The share of Cl replaced by Br is varied until the volume per atom of RbCl (rock salt) lies within 0.200 Å³ of 38.275 Å³. The volume per atom is obtained with PBEsol in Quantum ESPRESSO. Only the settings 0, 25, 50, 75 and 100 % are available for calculation.

Starting at 0 %, the result is 34.998 Å³. At the starting setting, which lies at one end of the range, the value came out too low. All remaining candidates lie on one side of this setting. Of these, 25 % was run next. Its result is 36.365 Å³.

A straight line through the last two runs reaches the target at about 60 %. The nearest available setting is 50 %, which gives 37.656 Å³. The direction was right, but the step was short. At 75 %, further on, the result is 38.883 Å³. The search stops at the neighbouring settings 50 % and 75 %. The target of 38.275 Å³ lies between the two results. Neither of them is within the tolerance. We report 75 % as the closest, with 38.883 Å³. A straight-line estimate between the two gives about 63 %.